# Finding the biaxial strain in the (001) plane that gives HfSiO4 (I4_1/amd) the mean nearest-neighbour distance we want

This example shows how to search for the biaxial strain in the (001) plane that brings the mean nearest-neighbour distance of HfSiO4 (I4_1/amd) to 1.721 Å, within 0.001 Å. Each run is a MACE-MPA-0+D3(BJ) calculation in MACE. Only the following settings are available for the runs: 0, +1, +2 and +3 %.

Starting at 0 %, we obtain 1.714 Å. So far the value is too low. Since stretching a crystal usually moves its atoms apart, the next setting to try is +2 %, which gives 1.728 Å. The last two runs define a straight line, which crosses the target near +1.0 %. The closest setting on offer is +1 %. It gives 1.721 Å. This is near enough to 1.721 Å, so we stop after three runs.